Progress on finding the biaxial strain in the (001) plane that gives AlMo4S8 (F-43m) the wanted mean nearest-neighbour distance

At what biaxial strain in the (001) plane does the mean nearest-neighbour distance of AlMo4S8 (F-43m) come to 2.3295 Å, within 0.0004 Å? To answer this, we ran calculations with MACE-MPA-0 in MACE at a sequence of settings. The set of settings we were able to run comprises -1.5, -0.75, 0, +0.75 and +1.5 % and nothing else.

A first run at 0 % yielded 2.3261 Å. Since stretching a crystal usually moves its atoms apart, and the value found so far was too low, the search shifted to +0.75 %, where the result was 2.3284 Å.

The value moved toward the target but did not reach it, so we pushed on to +1.5 % and obtained 2.3302 Å. The search ended without a setting that meets the tolerance. The target of 2.3295 Å lies between the results for the neighbouring settings +0.75 % and +1.5 %, but neither comes close enough, and the nearer of the two is +1.5 % with 2.3302 Å. A straight line between the two results reaches the target at about +1.21 %.